At which share of Ba replaced by Sr does the mean nearest-neighbour distance of BaNiO2 (Cmcm) reach 2.067 Å, within 0.002 Å? We answer this with r2SCAN calculations in VASP. We can run the calculations only at 0, 25, 50, 75 and 100 %.

We start at 75 % and get 2.054 Å. Since the value is too low and one point gives no direction, we add a run at 100 %, which yields 2.047 Å. A straight line through the last two runs reaches the target at about 29 %. The nearest available setting is 25 %, which gives 2.074 Å. The linear estimate from the last two runs points to about 44 %, so we run the nearest setting, 50 %, and get 2.067 Å. The result falls within the tolerance, and we stop after four runs.